To determine the strain along [0001] under uniaxial stress at which SiGe2Sn (R3m) attains a density of 4.810 g/cm³, within 0.004 g/cm³, a series of revTPSS calculations was carried out in VASP 6.6.1. Only the settings -1.6, -0.8, 0, +0.8 and +1.6 % can be examined, as the runs are restricted to these values.

Starting at 0 %, the calculation gives 4.835 g/cm³. Because stretching a crystal usually lowers its density, a result that is too high points to the side of the range where +1.6 % lies, and the run at that setting gave 4.790 g/cm³. A linear estimate based on the two most recent runs places the target near +0.89 %, so the next calculation is made at +0.8 %, the closest available setting. It yields 4.812 g/cm³. This lies within the tolerance, and the search ended there.